We seek, among 10 elemental crystals, one whose minimum optical phonon frequency is 90.4 cm⁻¹ within 5.0 cm⁻¹, calculating the minimum optical phonon frequency of one candidate at a time with PBEsol in GPAW.

The table lists the bulk modulus of each candidate as obtained in earlier calculations.

```
candidate,structure,bulk modulus (GPa)
Na,hcp,7.8
Pb,hcp,47.1
Ti,hcp,121.3
Si,Ia-3,92.2
Os,hcp,434.9
Te,P3_121,37.4
Te,P3_221,37.4
Pd,P6_3/mmc,208.6
Ge,R-3,65.0
La,hcp,26.9
```

Trend for elemental crystals from earlier results: higher bulk modulus, mostly higher minimum optical phonon frequency. The candidates are chosen accordingly. The first candidate is Pb. Its minimum optical phonon frequency: 26.9 cm⁻¹. Too low. Next candidate, higher in bulk modulus: Pd (208.6 GPa), with 56.4 cm⁻¹. The linear estimate for the bulk modulus is about 394.7 GPa, and of the remaining candidates Os comes nearest, with 434.9 GPa. It gives 168.6 cm⁻¹. No crystal found. The bulk modulus sought lies between 208.6 GPa and 434.9 GPa, as follows from the results so far and the rule guiding the search. None of the remaining untried candidates has a bulk modulus there. Closest value: 56.4 cm⁻¹, for Pd.